**Finding the pressure that gives Al2Cu (I4/mcm) a chosen mean nearest-neighbour distance**

At which pressure does the mean nearest-neighbour distance of Al2Cu (I4/mcm) come to 2.4758 Å, within 0.0020 Å? Calculations with PBEsol in VASP answer this. Runs are available only at the following settings: 0, 2.5, 5 and 7.5 GPa.

A first run at 0 GPa yields 2.5109 Å.

So far the result is too high. It is known that pressure usually brings the atoms closer together, which points the search toward 2.5 GPa. That run gives 2.4929 Å.

Drawing a straight line through the last two results puts the target near 4.9 GPa. The closest setting on offer is 5 GPa, and it gives 2.4766 Å.

That falls within the tolerance, which completes the search in three runs.